### Choosing the shear strain between [0001] and [1-100] for a desired minimum direct gap in GaAs (wurtzite)

The aim of this search is to find the shear strain between [0001] and [1-100] at which the minimum direct gap of GaAs (wurtzite) reaches 0.83 eV, within 0.01 eV. The question is answered with r2SCAN calculations in VASP. It should be kept in mind that the runs are restricted to the settings 0, +1.8, +3.6 and +5.4 %.

The first calculation, at 0 %, gives 0.94 eV.

The search began at one of the two extreme settings, and the value obtained there was too high. This leaves only the settings on a single side as options, and +1.8 % was run next. It gave 0.92 eV.

The change was in the right direction, though too small, and the setting is therefore taken further, to +5.4 %. The result is 0.83 eV.

This is close enough to the target to end the search, which took three runs in total.